We looked for a crystal with a Debye temperature of 284.0 K, give or take 10.0 K, among 13 crystals of space group I-4m2 that contain phosphorus. Candidates were calculated one by one with r2SCAN in VASP 6.6.1.

The mean atomic mass is already known for every candidate and is listed below.

```
candidate,mean atomic mass (u)
Al2BAsP2,33.6
Al2CuPSe2,51.1
Al3P2N,26.2
Al3As2P,43.6
AlGa2P3,43.2
AlIn2P3,58.3
GaB2PN2,25.1
In2BAsP2,62.9
AlIn2AsP2,65.6
GaIn2Bi2P,124.7
In3As2P,87.5
Ga2BAsP2,47.9
K5SrCaP3,41.6
```

In earlier results for crystals of space group I-4m2 that contain phosphorus, the ones with a higher mean atomic mass have mostly had a lower Debye temperature. We use this to pick the next candidate.

The first candidate is Al3P2N, with a Debye temperature of 639.4 K.

That is too high, so next comes a crystal with a higher mean atomic mass: AlIn2AsP2, at 65.6 u. It gives 328.3 K.

The result is above the target, so the next candidate should have a higher mean atomic mass. In3As2P, with 87.5 u, comes out at 265.3 K.

After three runs, the search ends without a match. Going by the results so far and the rule behind the search, the crystal we want should have a mean atomic mass between 65.6 u and 87.5 u, but none of the untried candidates falls in that range. The nearest result was In3As2P's, at 265.3 K.